The candidates are 10 crystals that contain germanium, and the target is an elastic constant C33 of 94 GPa, within 10 GPa. Calculations with PET-OMat-S in UPET 0.3.1 treat them one at a time. The table below lists the mean nearest-neighbour distance of every candidate, taken from earlier calculations.

```
candidate          mean nearest-neighbour distance (Å)
KGeAsCl2 (P-6m2)                                  2.70
HfGe2Sn (R3m)                                     2.67
LaMnCrGe2 (I-4m2)                                 2.64
CuGeAsSe (R3m)                                    2.40
PtRuSiGe (P4mm)                                   2.50
GePbTeS (R3m)                                     2.85
SiGe (R3)                                         2.41
GeC3 (P-4m2)                                      1.73
Si4GeSn3C8 (R3m)                                  1.95
Y2AgGe2 (P4/mbm)                                  2.76
```

For crystals that contain germanium, earlier results link a larger mean nearest-neighbour distance with a lower elastic constant C33 in most cases, which indicates where to look next.

LaMnCrGe2 comes first and gives 124 GPa.

A value that is too high calls for a larger mean nearest-neighbour distance, so KGeAsCl2, whose mean nearest-neighbour distance is 2.70 Å, is calculated next, giving 51 GPa.

The value is too low, which points to a smaller mean nearest-neighbour distance. The next candidate, HfGe2Sn at 2.67 Å, gives 82 GPa.

The results so far, read with the rule that directed the search, narrow the mean nearest-neighbour distance of the wanted crystal to the range from 2.64 Å to 2.67 Å. No candidate not yet computed falls within it, so the search ends here after three runs. The best approach to the target of 94 GPa was 82 GPa, obtained for HfGe2Sn.